At which biaxial strain in the (100) plane does the mean nearest-neighbour distance of Co7W (Pmm2) reach 2.4824 Å, within 0.0010 Å? We answer this with PBE calculations in VASP 6.6.1. We can only run the calculation at 0, +0.5, +1 and +1.5 %. No other settings are available.

Our first calculation is at +1 %. It yields 2.4859 Å. So far the result is too high. Because stretching a crystal usually moves its atoms apart, the next setting is +0.5 %. It gives 2.4792 Å. The search ends without a match. The settings +0.5 % and +1 % are next to each other, and 2.4824 Å lies between their results. Both miss the tolerance. +0.5 % comes closest, at 2.4792 Å. Linear interpolation between the two gives about +0.74 %.